# A target band gap among crystals of space group P4/nmm

Here the question is which of 8 crystals of space group P4/nmm has a band gap of 1.95 eV, within 0.10 eV. To answer it, I calculate the band gap with TPSS in Quantum ESPRESSO, one crystal at a time. Before these calculations, I relaxed the crystal structures with r2SCAN.

The following list shows the mean atomic mass of all candidates, which is available before the search begins.

```
candidate,mean atomic mass (u)
SrHF,35.9
TiAg,77.9
HgHF,73.5
MgHF,14.8
MoO3,36.0
ZrAg,99.5
KLaTiO4,41.4
WO3,58.0
```

Within crystals of space group P4/nmm, the earlier data show that a higher mean atomic mass usually means a smaller band gap. This guides which crystal I look at next.

First I calculate MoO3, which gives 0.00 eV. That is too low, so I turn to a crystal with a lower mean atomic mass: MgHF, whose mean atomic mass is 14.8 u. It gives 1.95 eV. So this is the crystal the search was after, and I stop here.